Using the unnamed code with r2SCAN, we look for the strain along [0001] under uniaxial stress at which the density of states near the Fermi level of Ti2InN (P6_3/mmc) comes to 0.575 states/eV per atom, to within 0.005 states/eV per atom. Sampling is restricted to -1.5, 0, +1.5 and +3 %, with nothing in between.

With +1.5 % as the starting point, the value is 0.503 states/eV per atom. That is too low, and one run does not show which way to go, so a second run follows at -1.5 %. It gives 0.574 states/eV per atom. The target of 0.575 states/eV per atom is met within the tolerance, and the search is complete after two runs.